Finding the pressure that gives GaInAsP (P3m1) a chosen density

We want the pressure at which GaInAsP (P3m1) has a density of 5.10 g/cm³. A deviation of up to 0.01 g/cm³ is acceptable. The calculations use PBEsol in VASP. Only the settings 0, 1, 2, 3 and 4 GPa are open to us.

The first run, at 2 GPa, gives 5.17 g/cm³.

At this point the value is too high. A known fact helps here: pressure raises the density. It points the search toward 1 GPa. The value for 1 GPa is 5.10 g/cm³.

This meets the target within the tolerance. The search took two runs.